Which of 10 crystals of the CsCl type had a longitudinal speed of sound of 5.5 km/s, within 0.1 km/s? We calculated one candidate after another with AM05 in VASP.

Earlier calculations had given the mean nearest-neighbour distance for every candidate, as listed below.

| candidate | mean nearest-neighbour distance (Å) |
|---|---|
| NbMo | 2.76 |
| RuGe | 2.60 |
| ZrOs | 2.81 |
| TiOs | 2.65 |
| HfRu | 2.77 |
| OsSi | 2.54 |
| TiRu | 2.63 |
| HfOs | 2.78 |
| ScRu | 2.74 |
| ZrRu | 2.80 |

In earlier results for crystals of the CsCl type, the longitudinal speed of sound was mostly lower when the mean nearest-neighbour distance was larger. The candidates were chosen with this in mind.

1. First, HfRu was calculated and gave 5.0 km/s.
2. The result was below the target, so TiOs came next, at a smaller mean nearest-neighbour distance of 2.65 Å. It gave 5.8 km/s.
3. Too high: the next choice was ScRu, whose mean nearest-neighbour distance was larger at 2.74 Å. The result was 5.5 km/s.

This was the crystal the search had been looking for, found after three runs.